At which share of N replaced by C does the gap between filled and empty levels of YScGa4N6 (Cm) reach 0.56 eV, within 0.10 eV? Runs with PBE in VASP 6.6.1 answer this. Runs are restricted to 0, 5.56, 8.33 and 16.67 %, and the search is confined to these settings.

The search begins at 16.67 %, with a result of 0.00 eV. Since the first run already used an end setting and fell short, the remaining candidates all lie on one side of it. Of these, 5.56 % was tried next and gave 0.50 eV. Since the result is within the tolerance, the search ends.